Here we search 12 crystals that contain phosphorus for one whose maximum zone-centre phonon frequency without LO shift comes to 356.0 cm⁻¹ within 6.0 cm⁻¹. Calculations with MACE-MPA-0+D3(BJ) in MACE are run for one candidate at a time.

To guide the search, we can use the mean atomic mass of each candidate, which is already known and given in the table.

```
candidate,mean atomic mass (u)
GaBP2 (P3m1),35.6
Al3As2P (Imm2),43.6
GaInAsP (Pmm2),72.6
In4SbAsP2 (R3m),89.7
CaMgPBr (R3m),43.8
Al4SbAsP2 (R3m),45.8
In5AsP4 (I-4m2),77.3
GePTe3 (R-3),97.3
GaInP2 (R3m),61.6
Ga4SbAsP2 (R3m),67.2
RuP2 (Pnnm),54.3
CuSbP2Se6 (C2),72.1
```

For crystals that contain phosphorus, earlier results show that the mean atomic mass and the maximum zone-centre phonon frequency without LO shift mostly move in opposite directions, so that a higher mean atomic mass goes with a lower maximum zone-centre phonon frequency without LO shift. We used this trend to pick the next candidate.

The calculation for GePTe3, the first candidate, gives 262.0 cm⁻¹. This is too low, so we next take a crystal with a lower mean atomic mass: GaInAsP, whose mean atomic mass is 72.6 u. It gives 321.6 cm⁻¹. A straight line through the last two results puts the target at a mean atomic mass of about 58.3 u. Of the candidates left, GaInP2 comes nearest, with 61.6 u, and it gives 353.9 cm⁻¹. This is the crystal we were looking for, so the search ends here after three runs.